Which of 8 crystals of two elements has an energy of the first bright exciton of 8.775 eV, within 0.200 eV? I worked through them one at a time with HSE06+BSE calculations in VASP. I took the crystal structures from an earlier relaxation with r2SCAN and did not relax them again. These are the candidates and their mean atomic mass, which I already had.

| candidate | structure | mean atomic mass (u) |
|---|---|---|
| Rb2Se | antifluorite | 83.30 |
| CO2 | P4_12_12 | 14.67 |
| CaCl2 | Pnnm | 36.99 |
| BeO | zinc blende | 12.51 |
| BeO | wurtzite | 12.51 |
| TiO2 | Fd-3m | 26.62 |
| V2O5 | Pmmn | 25.98 |
| ZrO2 | P4_2/nmc | 41.07 |

For crystals of two elements, earlier results show that those with a higher mean atomic mass mostly have a lower energy of the first bright exciton, so I used that to guide the choice.

1. First I calculated CaCl2 and got 5.822 eV.
2. That is too low. The next candidate has a lower mean atomic mass. It is BeO (wurtzite), at 12.51 u, and it gives 8.717 eV.

So this crystal is the answer, after two runs.